A search among crystals that contain cobalt for a prescribed density of states near the Fermi level

For 14 crystals that contain cobalt, the density of states near the Fermi level is computed candidate by candidate with PBEsol in Quantum ESPRESSO 7.5 until one reaches 0.843 states/eV per atom within 0.040 states/eV per atom.

Previously calculated mean nearest-neighbour distances for all candidates are as follows.

\begin{tabular}{lr}
\hline
candidate & mean nearest-neighbour distance (Å) \\
\hline
CoIrSi4 (P4/mmm) & 2.33 \\
CoNiIrSi6 (P3m1) & 2.32 \\
CoMo2 (fluorite) & 2.45 \\
CaCo2Ge2 (I4/mmm) & 2.46 \\
TlCo2S2 (I4/mmm) & 2.39 \\
FeCoB2 (Pmn2\_1) & 1.95 \\
CoNiRuSi6 (P3m1) & 2.31 \\
CoPd (C2/m) & 2.50 \\
Co4NiCu2Pt (P2/m) & 2.47 \\
CoCu (Pmmn) & 2.42 \\
La2TiCoO6 (P4/mmm) & 2.05 \\
CoNiPd2 (Pmmm) & 2.60 \\
MnCo2Si (Heusler) & 2.41 \\
Hf2CoCu (P4/mmm) & 2.73 \\
\hline
\end{tabular}

Earlier results for crystals that contain cobalt show that a larger mean nearest-neighbour distance mostly accompanies a higher density of states near the Fermi level. This trend guides the choice of candidates.

Initial candidate: La2TiCoO6, with 0.170 states/eV per atom.

The value falls short of the target. TlCo2S2, whose mean nearest-neighbour distance is larger at 2.39 Å, is calculated next. It gives 0.646 states/eV per atom.

The last two points, taken as linear, give a mean nearest-neighbour distance of about 2.53 Å for the target. The nearest remaining candidate, CoPd with 2.50 Å, gives 1.124 states/eV per atom.

Linear estimate: mean nearest-neighbour distance of about 2.44 Å. Among the remaining candidates, CoMo2 (2.45 Å) is nearest and yields 1.272 states/eV per atom.

Contrary to the rule, the result for CoMo2 is further from the target. Mean nearest-neighbour distance therefore does not fully control the result. The next candidate, MnCo2Si, has a smaller mean nearest-neighbour distance of 2.41 Å, chosen because the last result was too high. Its result is 0.295 states/eV per atom.

The last value lies below the target. Moving to a larger mean nearest-neighbour distance, CoCu (2.42 Å) is calculated, and 0.854 states/eV per atom is obtained.

This crystal is therefore identified as the one sought, and no further candidates are examined.